Search among crystals that contain titanium for a given Fermi velocity

Goal: a Fermi velocity of 4.524 ×10⁵ m/s, within 0.100 ×10⁵ m/s, among 10 crystals that contain titanium. One candidate per run, calculated with AM05 in VASP.

Earlier calculations give the volume per atom of each candidate:

| candidate | structure | volume per atom (Å³) |
|---|---|---|
| TiWC2 | R-3m | 9.974 |
| TiWCN | R3m | 9.841 |
| TiNbPC | P4/mmm | 12.867 |
| TiSn | NiAs type | 21.335 |
| TiNiSb | half-Heusler | 16.828 |
| TiTaW2 | P4mm | 16.016 |
| HfTi3 | P4/mmm | 17.866 |
| TiPtSi2 | Pmmm | 13.814 |
| TiTa | P4/mmm | 17.250 |
| Ti2AsC | R-3m | 13.083 |

In earlier results on crystals that contain titanium, volumes per atom and Fermi velocities mostly move in opposite directions, a larger volume per atom going with a lower Fermi velocity. The search relies on this. First, TiNiSb is calculated. Its Fermi velocity is 2.299 ×10⁵ m/s. Since the value is too low, the next candidate is Ti2AsC, whose volume per atom is smaller (13.083 Å³). Result: 3.057 ×10⁵ m/s. Next, with a smaller volume per atom: TiWCN (9.841 Å³), giving 6.315 ×10⁵ m/s. The last two results give a linear estimate of about 11.623 Å³ for the volume per atom, so TiNbPC, at 12.867 Å³, is next. It gives 6.010 ×10⁵ m/s. After four runs, the search stops with no crystal found. The results and the guiding rule place the required volume per atom between 12.867 Å³ and 13.083 Å³. None of the remaining candidates lies there, and the nearest value obtained is 3.057 ×10⁵ m/s, for Ti2AsC.